The aim is to find the biaxial strain in its plane at which SnSb2Te4 (single layer) has a mean nearest-neighbour distance of 3.0670 Å (tolerance 0.0020 Å). Calculations were run with PBE in GPAW. The available settings are limited to -1.2, 0, +1.2 and +2.4 %.

At 0 %, the starting point, the result is 3.0782 Å. The current value is too high, and stretching a crystal usually moves its atoms apart. The search therefore continued with −1.2 %, which produced 3.0657 Å. The value is accepted, being within the tolerance, and the search ends.